### Finding a match for a given work function in films with (100) faces that contain oxygen

Search among 11 films with (100) faces that contain oxygen for a work function of 4.054 eV, tolerance 0.100 eV. Method: PBEsol in the unnamed plane-wave code, one candidate per run. Earlier calculations give the mean nearest-neighbour distance of each candidate:

```
candidate        crystal structure                    film  mean nearest-neighbour distance (Å)
HfVO4(100)                    P2_1                   9.6 Å                                1.930
VWO4(100)                     Cmmm                   6.6 Å                                1.854
Nd2CuO4(100)                I4/mmm                   3.9 Å                                2.075
VMnO4(100)                    Cmmm                   9.4 Å                                1.828
LaInO(100)                  P4/nmm                   6.1 Å                                2.526
Li4VFeO4F2(100)                  –  9 Å, Fe at the surface                                1.913
CuBiTeO(100)                P4/nmm                   4.0 Å                                2.259
V2SO3(100)                       –   9 Å, S at the surface                                1.902
Ba2CuO3(100)                  Immm                   7.5 Å                                2.104
Ca4As2O(100)                I4/mmm                   6.7 Å                                2.547
SmClO(100)                  P4/nmm                   3.9 Å                                2.403
```

In earlier results for films with (100) faces that contain oxygen, mean nearest-neighbour distance and work function mostly move in opposite directions. A larger mean nearest-neighbour distance points to a smaller work function. The next candidate is picked on that basis.

We start with Ba2CuO3(100). Result: 1.877 eV. Too low, so we look for a smaller mean nearest-neighbour distance. VMnO4(100) has 1.828 Å. It gives 6.308 eV. A linear estimate puts the target at about 1.968 Å in mean nearest-neighbour distance. The nearest candidate left is HfVO4(100), with 1.930 Å. Result: 5.038 eV. Linear estimate from the last two results: mean nearest-neighbour distance near 2.009 Å. Closest remaining candidate: Nd2CuO4(100), at 2.075 Å. Result: 4.072 eV. This is the crystal in question, and the search is done.